## Searching among crystals of space group Fm-3m for a prescribed elastic constant C44

Among 13 crystals of space group Fm-3m, a crystal with an elastic constant C44 of 120.7 GPa within 3.0 GPa is sought. The candidates are calculated one after another with EAM in LAMMPS.

As a starting point, the volume per atom of each candidate, as determined in earlier calculations, is shown below.

| candidate | volume per atom (Å³) |
|---|---|
| Mg7Ta | 21.874 |
| Cu7Pd | 12.254 |
| AlAg7 | 16.959 |
| Al7Pt | 15.710 |
| Mg7Zr | 21.901 |
| FeNi7 | 10.976 |
| Cu7Au | 12.506 |
| Mg7Ti | 21.719 |
| Pd7W | 15.225 |
| Ni7Cu | 11.010 |
| Ni7Au | 11.633 |
| AuPt7 | 15.286 |
| NiMo3 | 14.871 |

Earlier results indicate that, within crystals of space group Fm-3m, the elastic constant C44 mostly falls as the volume per atom rises: those with a larger volume per atom have a lower elastic constant C44. The search was directed on this basis. For Mg7Ta, the first crystal calculated, the elastic constant C44 comes out as 34.8 GPa. This result is too low, so a crystal with a smaller volume per atom is taken next: Ni7Cu, with a volume per atom of 11.010 Å³. It gives 122.0 GPa. This crystal meets the target within the tolerance and is thus the one being looked for.